For Li4GeO4 (Cmcm), the share of O replaced by S is varied until the mean nearest-neighbour distance is 1.882 Å within 0.010 Å. All runs use PBE in ABINIT 10.8.3. The settings open to calculation are 0, 12.5, 50, 75 and 100 %, and no others.

First run at 100 %: 2.319 Å. The result of the first run, made at an end of the range, is too high. Only settings on one side are left, and 50 % comes next, giving 2.024 Å. A straight line through the last two runs reaches the target at about 26 %. The nearest available setting, 12.5 %, gives 1.883 Å. That is close enough to the target, so the search stops here.